### The biaxial strain in the (10-10) plane at which FeNiTe2 (P-3m1) has the wanted volume per atom

I looked for the biaxial strain in the (10-10) plane at which the volume per atom of FeNiTe2 (P-3m1) hits 16.826 Å³ (tolerance 0.040 Å³), using PBEsol in GPAW 26.7.0. Runs are only available at -4.5, -3, -1.5 and 0 %.

The first run, at 0 %, gives 17.088 Å³. Since stretching a crystal usually gives it more volume and the value so far is too high, -3 % is the next setting to try. It gives 16.528 Å³.

Drawing a straight line through the last two results gives about -1.4 %. At -1.5 %, the closest setting, the result is 16.804 Å³. That meets the target of 16.826 Å³ within the tolerance, so no further runs are needed.